This search looks among 13 crystals that contain arsenic for one whose Young's modulus is 86.8 GPa within 4.0 GPa, calculating candidates one by one with PET-MAD-S 1.6 in UPET.

For each candidate, the volume per atom has already been calculated, and these values are collected in the following table.

\begin{tabular}{lrr}
\hline
candidate & structure & volume per atom (Å³) \\
\hline
GaIn3AsN3 & Pm & 16.973 \\
Nb6AlAs & Pm-3 & 17.251 \\
Ga6Sb3AsP2 & Pm & 24.828 \\
Ga6As3P2N & Cm & 19.779 \\
Ga4SbAsP2 & Cm & 22.891 \\
AlGa4Sb3As2 & R3m & 26.577 \\
In3BiAs3P & Amm2 & 29.764 \\
Cs4Ca4SbAs2P & I4mm & 38.170 \\
Al5SbAs3P & Cm & 23.614 \\
Hg2AsI & R3m & 34.287 \\
Al5SbAs2P2 & P1 & 23.101 \\
Sr2Pb2Bi2AsCl3 & Cm & 31.936 \\
AlGaInAs3 & C222\_1 & 24.618 \\
\hline
\end{tabular}

Previous results for crystals that contain arsenic suggest that their Young's modulus mostly falls as the volume per atom rises, being lower where the volume per atom is larger. This relation guided which candidates were tried.

1. The first calculation, for GaIn3AsN3, yields 109.8 GPa.
2. To bring the result down, we choose a crystal with a larger volume per atom, Ga6As3P2N at 19.779 Å³, which gives 120.9 GPa.
3. Against the rule of thumb, the step to Ga6As3P2N moved the result away from the target. The volume per atom is therefore not all that matters, and we carry on. With the result too high, the search moves to AlGaInAs3, whose volume per atom of 24.618 Å³ is larger, and obtains 87.9 GPa.

That places it within the tolerance, and the search concludes after three runs.